# Control of the volume per atom of WSi2 (P6_222) by biaxial strain in the (0001) plane

PBE calculations with VASP 6.6.1 locate the biaxial strain in the (0001) plane giving WSi2 (P6_222) a volume per atom of 13.82 Å³ (tolerance 0.03 Å³). Calculations are available only at 0, +0.8, +1.6 and +2.4 %.

Starting at +2.4 % gives 14.06 Å³. Because stretching a crystal usually gives it more volume, a value that is too high points to +1.6 %. It gives 13.91 Å³.

From a straight line through the last two points, the target lies near +1.12 %. The run at +0.8 %, closest to it, yields 13.76 Å³. No setting meets the target of 13.82 Å³. It lies between the results for the neighbours +0.8 % and +1.6 %, both outside tolerance. +0.8 % comes closest, at 13.76 Å³, and a straight line between the two gives about +1.12 %.